**Screening crystals of space group I4/mmm by linear thermal expansion coefficient at 300 K**

The aim is to find, among 15 crystals of space group I4/mmm, one with a linear thermal expansion coefficient at 300 K of 20 ×10⁻⁶/K to within 1 ×10⁻⁶/K. Each candidate was calculated in turn with PBEsol in VASP.

The bulk modulus of each candidate is already known from earlier calculations:

```
candidate	bulk modulus (GPa)
Hf2Hg	126.06
Sr2Bi	27.27
TlNi2S2	57.32
SrAg2Ge2	72.87
WSi2	233.16
TiGa3	113.76
ZrHf2C3	248.58
TaAl3	139.25
Hf2Cu	131.22
VAl3	127.62
SrCd2Si2	61.33
Al2Ru	179.48
Al3Ru2	191.43
TaNi2	236.08
NbAl3	133.87
```

Going by earlier results for crystals of space group I4/mmm, candidates with a higher bulk modulus should mostly have a smaller linear thermal expansion coefficient at 300 K, so the choice is made on that basis.

The search starts with Hf2Hg, giving 8 ×10⁻⁶/K. Below the target, hence a lower bulk modulus: Sr2Bi, with 27.27 GPa, gives 20 ×10⁻⁶/K. So this is the one, and the search is complete after two runs.